Screening crystals of space group R-3m for a target maximum zone-centre phonon frequency without LO shift

This section follows a search through 9 crystals of space group R-3m for a maximum zone-centre phonon frequency without LO shift of 271.62 cm⁻¹, with a tolerance of 10.00 cm⁻¹, where each candidate was calculated in turn with PET-OMat-S in UPET 0.3.1.

The table below lists the mean nearest-neighbour distance of each candidate, as known from earlier calculations.

| candidate | mean nearest-neighbour distance (Å) |
|---|---|
| Na4HgSb2 | 3.00 |
| Hf2Ti2CrC5 | 2.19 |
| Zr2W3N5 | 2.20 |
| Nb2Ru3N5 | 2.13 |
| ZrMn2Ru4Mo | 2.64 |
| Nb2Ru3 | 2.74 |
| HfVGe2 | 2.57 |
| Hf3Nb2N5 | 2.24 |
| AuPO2 | 2.09 |

Earlier results for crystals of space group R-3m show that those with a larger mean nearest-neighbour distance mostly have a lower maximum zone-centre phonon frequency without LO shift, and this guided the choice of candidates.

The search begins with Hf3Nb2N5, which gives a maximum zone-centre phonon frequency without LO shift of 530.14 cm⁻¹. The value is too high, which points to a crystal with a larger mean nearest-neighbour distance, and Nb2Ru3, whose mean nearest-neighbour distance is 2.74 Å, yields 212.46 cm⁻¹. A linear estimate from the two latest results places the target near a mean nearest-neighbour distance of 2.65 Å, so ZrMn2Ru4Mo, whose mean nearest-neighbour distance of 2.64 Å is the closest among those remaining, is next. It gives 225.29 cm⁻¹. As the result falls short of the target, HfVGe2, with a smaller mean nearest-neighbour distance of 2.57 Å, is calculated next and gives 265.28 cm⁻¹. This crystal meets the target within the tolerance and ends the search.